Which of 10 films with (110) faces that contain tellurium has a surface energy of 0.32 J/m², within 0.02 J/m²? Candidates are calculated one after another with PET-OMat-S in UPET. Each candidate's mean nearest-neighbour distance, taken from earlier calculations, is shown in the following table.

```
candidate       crystal structure    film  mean nearest-neighbour distance (Å)
TeSe(110)                  P4/mmm   8.6 Å                                 2.82
AlCuTe2(110)                I-42d   8.6 Å                                 2.57
Cs2Te3(110)                Cmc2_1   6.9 Å                                 3.21
HfWTe8(110)                  P422   9.3 Å                                 2.82
ZnTe(110)             zinc blende  10.9 Å                                 2.64
MgZnTe2(110)                I-42d  15.5 Å                                 2.69
TiRuTe(110)          half-Heusler   6.4 Å                                 2.57
ReMoTe2S2(110)               Imm2  10.1 Å                                 2.48
MgTe2(110)                   Pa-3   5.0 Å                                 2.81
TaTe4(110)                 P4/mcc  13.8 Å                                 2.86
```

In earlier results for films with (110) faces that contain tellurium, crystals whose mean nearest-neighbour distance is larger mostly had a lower surface energy. The search follows this rule within the family.

For TiRuTe(110), the first candidate, the calculation gives 1.23 J/m². Since the result exceeds the target, Cs2Te3(110) follows, its mean nearest-neighbour distance being larger at 3.21 Å. The result is 0.10 J/m². The value is below the target. A candidate with a smaller mean nearest-neighbour distance, TaTe4(110) at 2.86 Å, gives 0.14 J/m². Since the result falls short of the target, MgTe2(110) follows, its mean nearest-neighbour distance being smaller at 2.81 Å. The result is 0.32 J/m². This is the crystal the search was looking for, found after four runs.